We searched for the share of Si replaced by Ge that brought the transverse speed of sound of WSi2 (I4/mmm) to 3.36 km/s, within 0.04 km/s, using PET-OMAD-S calculations in UPET. Only the settings 0, 25, 50, 75 and 100 % were accessible to the calculations.

The search began with a run at 50 % and a result of 3.71 km/s.

The value was above the target. Since a single run gave no direction, we tried 100 % next, which gave 3.37 km/s.

The value fell within the tolerance around the target of 3.36 km/s, which ended the search.